## Tuning of the minimum direct gap of YSc2In3N6 (C2/m) by biaxial strain in the (010) plane

At which biaxial strain in the (010) plane does the minimum direct gap of YSc2In3N6 (C2/m) come to 1.946 eV, within 0.008 eV? This is answered by PBEsol calculations carried out in FLEUR. Only 0, +0.5, +1 and +1.5 % are supported as settings for new runs.

The first run, at 0 %, gives 2.101 eV.

With the end of the range already tried and found too high, the remaining settings all lay on one side. Of these, +0.5 % was chosen next. It gave 2.053 eV.

Linear estimation from the last two runs gives about +1.61 %. The run is made at +1.5 %, the closest available, with the result 1.949 eV.

With this, 1.946 eV is matched within the tolerance after three runs, and the search is closed.